The task is to find one of 9 crystals of space group P4/mmm that contain fluorine whose shear modulus is 51.5 GPa, within 1.0 GPa. The shear modulus is obtained from calculations with PET-OMAD-S in UPET 0.3.1, made for a single candidate at a time. The table below gives the mean nearest-neighbour distance of every candidate, taken from earlier calculations.

```
candidate	mean nearest-neighbour distance (Å)
SrCaF4	2.40
ZrSF2	2.17
TiSF2	2.03
SrPbF4	2.51
BaPbF4	2.59
Cs2HF	3.01
CaCdF4	2.34
RbKF2	2.74
HfSF2	2.15
```

Earlier results for crystals of space group P4/mmm that contain fluorine show that those with a larger mean nearest-neighbour distance mostly have a lower shear modulus. This guides the choice among the candidates.

The first candidate is Cs2HF, whose shear modulus comes out as 9.1 GPa.

Being too low, this points towards a smaller mean nearest-neighbour distance. The candidate HfSF2, with a mean nearest-neighbour distance of 2.15 Å, gives 46.4 GPa.

A straight line through the last two results puts the target at a mean nearest-neighbour distance of about 2.03 Å. Of the candidates left, TiSF2 comes nearest, with 2.03 Å, and it gives 51.6 GPa.

This is the crystal that was sought, and the search ends here.